Which pressure gives HfTiS2O2 (Cmmm) the wanted change in volume per atom

Here is how I found the pressure at which HfTiS2O2 (Cmmm) has a change in volume per atom of -2.57 %, to within 0.30 %. All runs were done with PBEsol in ABINIT 10.8.3. I should add that I can only run the calculations at 4, 8, 12 and 16 GPa and at nothing in between.

I started at 8 GPa and got -4.71 %.

The value was too low. A single run says nothing about the direction, so the second run went to 4 GPa, where the result was -2.52 %. Since this lies within the tolerance, the search was complete after two runs.